We want the shear strain between [110] and [001] that brings the maximum zone-centre phonon frequency without LO shift of SiC (zinc blende) to 800 cm⁻¹, to within 1 cm⁻¹. Calculations with PBEsol in the unnamed code are used to find it. Calculations are available only at the following settings: 0, +0.75, +1.5 and +2.25 %.

The search begins with a run at 0 %, which gives 786 cm⁻¹. With the first result too low and the first setting already at the edge of the range, there is only one direction left to search. Running +1.5 % next gives 795 cm⁻¹.

Drawing a straight line through the last two results, we expect the target near +2.33 %. We run the closest available setting, +2.25 %, and get 799 cm⁻¹. The result is within the tolerance, which ends the search.